The aim is to find the biaxial strain in the (001) plane at which the mean nearest-neighbour distance of ZrSi2O6 (C222) reaches 1.6639 Å, to within 0.0007 Å. The mean nearest-neighbour distance is calculated with PBEsol in VASP 6.6.1. Calculations are available only at the following settings: -2.4, -1.2, 0, +1.2 and +2.4 %.

A first calculation at +2.4 % gives 1.6660 Å.

Because stretching a crystal usually moves its atoms apart, a value that is too high points the search towards 0 %, where the result is 1.6597 Å.

Drawing a straight line through the last two results gives about +1.6 % for the target. The run is made at +1.2 %, the nearest available setting, and yields 1.6627 Å.

The search ends without a suitable setting. The target of 1.6639 Å lies between the results for the adjacent settings +1.2 % and +2.4 %, yet both fall outside the tolerance. The closer of the two is +1.2 %, with 1.6627 Å. A straight line between them reaches the target at roughly +1.6 %.